The goal is a crystal with a band gap of 1.56 eV, within 0.06 eV, from a pool of 12 crystals with the zinc-blende structure. Calculations with RPBE, run in PySCF, check the candidates one by one. These calculations start from structures that had already been relaxed with PBEsol.

For each candidate, the table below gives its mean atomic mass, which is known beforehand.

```
candidate  mean atomic mass (u)
AlSb                       74.4
ZrC                        51.6
GeSn                       95.7
BN                         12.4
GaAs                       72.3
TaC                        96.5
BiSb                      165.4
AlAs                       51.0
CdSe                       95.7
CdTe                      120.0
SiGe                       50.4
SnC                        65.4
```

A pattern from earlier results for crystals with the zinc-blende structure helps here: those whose mean atomic mass is higher mostly have a band gap that is smaller. Calculated first, GeSn yields a band gap of 0.00 eV. The value is below the target, so the next choice is AlAs, with a lower mean atomic mass of 51.0 u, and it gives 1.59 eV. This crystal meets the target, and the search stops here.